This search uses rev-vdW-DF2 in VASP 6.6.1 to find out at which pressure the mean nearest-neighbour distance of GaBSbN (Pmm2) comes to 1.9150 Å, within 0.0006 Å. For this, the options are 0, 1.5, 3 and 6 GPa, with nothing outside that list.

The first run, at 0 GPa, gives 1.9218 Å.

The value so far is too high. Since pressure usually brings the atoms closer together, the next run uses 3 GPa, which gives 1.9154 Å. This is close enough to 1.9150 Å, and the search ends.